### Which share of Ge replaced by Si gives KNaGeAs2 (C2) the wanted band gap

This entry looks for the share of Ge replaced by Si at which KNaGeAs2 (C2) has a band gap of 0.640 eV, within 0.005 eV. The runs use PBEsol in GPAW 26.7.0. All calculations start from structures that had been relaxed with PBE. Runs are available only at 0, 25, 50, 75 and 100 %.

The first run, at 100 %, gives 0.790 eV. The first run sat at the edge of the available settings. It came out too high. Settings on only one side are left to try. The run with 50 % gives 0.637 eV. The search ends here, after two runs. The result is within the tolerance. Interpolation between the runs puts an exact value of 0.640 eV at about 51.0 %.